The bulk modulus of 13 crystals of space group I-42m that contain selenium is calculated one by one with PET-OMat-S (UPET 0.3.1) until one reaches 44.2 GPa within 1.0 GPa. Mean nearest-neighbour distance for each candidate, from earlier calculations:

| candidate | mean nearest-neighbour distance (Å) |
|---|---|
| CaCu2GeSe4 | 2.48 |
| Ca2GaAgSe4 | 2.59 |
| HfCoCu2Se4 | 2.44 |
| NbCu3Se4 | 2.43 |
| GaAgHg2Se4 | 2.55 |
| Mg2GaCuSe4 | 2.49 |
| TaCu3Se4 | 2.44 |
| BaLi2SnSe4 | 2.68 |
| Mg2GaAgSe4 | 2.51 |
| CoCu2PbSe4 | 2.42 |
| Rb3SbSe4 | 2.86 |
| MgAl2Se4 | 2.46 |
| Zn2AlCuSe4 | 2.44 |

Previous results for crystals of space group I-42m that contain selenium: larger mean nearest-neighbour distance, mostly lower bulk modulus. Used to order the candidates.

First candidate: Zn2AlCuSe4. Bulk modulus: 59.7 GPa. Above target. The next candidate, GaAgHg2Se4, has a larger mean nearest-neighbour distance of 2.55 Å and returns 44.9 GPa. GaAgHg2Se4 reaches 44.9 GPa, which meets the target. Two runs in total.